## Which of the films that contain aluminium meets the ionisation energy target

Target: an ionisation energy of 5.7 eV, within 0.1 eV, among 11 films that contain aluminium. Calculations run one candidate at a time, with PBE in CP2K. The crystal structures had been relaxed with PBEsol before these calculations.

Known band gap of the candidates, taken from earlier calculations:

```
candidate          crystal structure                    film  band gap (eV)
AlInAsP(11-20)                   R3m                   4.1 Å           1.89
YAlN2(11-20)                    P3m1                   8.6 Å           1.90
ScAlO3(11-20)                    R3c                   5.1 Å           3.60
GaAl3N4(010)                      Cm                   4.7 Å           1.89
SrCaAl4Si4(11-20)                  –  8 Å, Sr at the surface           0.36
Sc2Al3InN6(10-10)               P31m                  14.8 Å           2.11
Al2B3N5(100)                      C2                   9.4 Å           3.53
Sc3Al2N5(110)                   C2/m                  11.6 Å           0.68
GaAlAs2(11-20)                   R3m                   4.0 Å           1.71
VAlC2(11-20)                     R3m                   9.8 Å           0.77
AlGa2Bi3(100)                  I-4m2                   9.0 Å           0.17
```

The choice follows earlier results for films that contain aluminium: those with a larger band gap mostly have a higher ionisation energy as well. The search begins with VAlC2(11-20), whose ionisation energy is 4.6 eV. Since the value is too low, Sc2Al3InN6(10-10) is tried next for its larger band gap of 2.11 eV. It gives 4.3 eV. Sc2Al3InN6(10-10) breaks the rule of thumb: its result lies further from the target. The band gap does not settle everything, and the search continues. Since the value is too low, ScAlO3(11-20) is tried next for its larger band gap of 3.60 eV. It gives 6.6 eV. Since the value is too high, Al2B3N5(100) is tried next for its smaller band gap of 3.53 eV. It gives 5.7 eV. Found after four runs: this crystal is within the tolerance of the target value.